The aim is to find the biaxial strain in the (001) plane at which the band gap of CaMnF4 (I4/mcm) reaches 2.204 eV, within 0.020 eV. Calculations with PBE in VASP are used to answer this. Runs can be performed at -2.4, -1.2, 0, +1.2 and +2.4 %, and at no settings in between.

The search begins at 0 %, with a result of 2.322 eV. As the result is too high and the direction of change is not yet known, we try -2.4 % next and obtain 2.494 eV. From the last two runs, a linear estimate puts the target at about +1.6 %. The closest setting available is +1.2 %, and there the result is 2.211 eV. The result lies within the tolerance, and the search is complete after three runs.